**Screening crystals of space group Pm for a target effective electron mass**

The task is to find, among 11 crystals of space group Pm, a crystal with an effective electron mass of 1.84 mₑ to within 0.03 mₑ. Each candidate is calculated in turn with r2SCAN in VASP 6.6.1.

Earlier calculations provide the band gap for every candidate, as summarised below.

```
candidate,band gap (eV)
Al2GaIn3As6,0.72
Zn2Hg2Se3S,0.41
AlGa2SbAs2,0.60
KNaH2SeS,3.21
Sr2CaMgC4O12,5.17
SiGe2Sn3N8,1.46
Cs4ZnHgCl8,3.53
GaIn3N4,0.36
AlGaInSbAs2,0.32
Al2In2BiAs3,0.31
Zr2SbAs3S12,1.22
```

Earlier results for crystals of space group Pm show that those with a larger band gap mostly have a larger effective electron mass, and this guided the choice of candidates. We begin with SiGe2Sn3N8, which gives 0.21 mₑ. This is too low, so a crystal with a larger band gap comes next: Sr2CaMgC4O12, whose band gap is 5.17 eV. It gives 1.83 mₑ. This crystal therefore meets the target of 1.84 mₑ, which completes the search after two runs.